## Selecting a crystal with a target ionisation energy from films with (11-20) faces

From 8 films with (11-20) faces, a crystal with an ionisation energy of 6.13 eV, within 0.03 eV, was sought. Each candidate was calculated individually with r2SCAN in VASP 6.6.1.

Values of the band gap from earlier calculations are given for all candidates in the table that follows.

| candidate | crystal structure | film | band gap (eV) |
|---|---|---|---|
| Mg2Hg2SeS3(11-20) | R3m | 6.3 Å | 2.076 |
| CdHgTeSe(11-20) | P3m1 | 6.8 Å | 1.568 |
| MgCdSe2(11-20) | R-3m | 7.9 Å | 0.999 |
| Ga2In3As3P2(11-20) | R3m | 8.2 Å | 1.467 |
| Al2GaAs3(11-20) | P3m1 | 10.1 Å | 1.124 |
| BaMgC2O6(11-20) | R-3m | 10.1 Å | 4.443 |
| InAs(11-20) | wurtzite | 4.3 Å | 2.078 |
| NaCoO2(11-20) | R-3m | 7.2 Å | 0.391 |

Among films with (11-20) faces, earlier results showed that the ionisation energy was mostly higher where the band gap was larger, and candidates were chosen accordingly.

The initial candidate, NaCoO2(11-20), gave an ionisation energy of 3.65 eV. The result was too low, so a crystal with a larger band gap was chosen next: BaMgC2O6(11-20), with a band gap of 4.443 eV. It gave 6.88 eV. As the last result was too high, the search moved to a smaller band gap and took InAs(11-20) (2.078 eV), giving 5.54 eV. The search ended without a match. From the results obtained and the rule that guided the search, the band gap of the wanted crystal was expected to lie between 2.078 eV and 4.443 eV, but none of the untried candidates fell in that range. The closest result was that of InAs(11-20), at 5.54 eV.